Which of 12 films that contain lanthanum has a density of states near the Fermi level of 0.36 states/eV per atom, within 0.02 states/eV per atom? Candidates are run in turn with PBE in VASP. Earlier calculations give the following values of mean nearest-neighbour distance for the candidates.

| candidate | crystal structure | film | mean nearest-neighbour distance (Å) |
|---|---|---|---|
| LaCuSbO(101) | P4/nmm | 7.6 Å | 2.385 |
| LaNi2As2(100) | P4/nmm | 4.3 Å | 2.459 |
| LaNi2B2C(100) | I4/mmm | 3.8 Å | 1.828 |
| LaCo2SiGe(100) | I4mm | 8.0 Å | 2.393 |
| LaIr2As2(100) | P4/nmm | 8.7 Å | 2.592 |
| BaSr2LaMg4(010) | – | 8 Å, La at the surface | 3.346 |
| LaMn2Si2(101) | I4/mmm | 11.3 Å | 2.500 |
| LaTe(001) | rock salt | 19.5 Å | 3.192 |
| LaNiSi2(001) | Cmcm | 8.2 Å | 2.530 |
| La2InCu2(101) | P4/mbm | 3.5 Å | 2.750 |
| LaMgHg2(110) | Heusler | 10.5 Å | 3.177 |
| NaLa2Tl3(110) | – | 8 Å, La at the surface | 3.331 |

In earlier results for films that contain lanthanum, mean nearest-neighbour distances and densities of states near the Fermi level mostly moved in the same direction: a larger mean nearest-neighbour distance, a higher density of states near the Fermi level. This trend guides the selection here. The first candidate is NaLa2Tl3(110). Its density of states near the Fermi level comes out as 0.69 states/eV per atom. This is too high, so a crystal with a smaller mean nearest-neighbour distance is next: LaIr2As2(100), with 2.592 Å. It gives 0.53 states/eV per atom. Since the result is above target, LaCuSbO(101) is chosen for its smaller mean nearest-neighbour distance of 2.385 Å. It gives 0.35 states/eV per atom. That matches the target of 0.36 states/eV per atom, so this crystal is the one sought. The search is complete after three runs.